The aim is to find the thickness of a film with (110) faces at which HfSiO4 (I4_1/amd) has an electron affinity of 3.9 eV, to within 0.1 eV. The runs use PBEsol in VASP. We can only run the calculations at 4.7, 7, 9.3 and 11.6 Å.

Run one is at 7 Å. It gives 3.6 eV.

This falls short of the target. A second run at 4.7 Å shows how the value responds, giving 3.9 eV. This is close enough to 3.9 eV: 3.9 eV at 4.7 Å, found in two runs.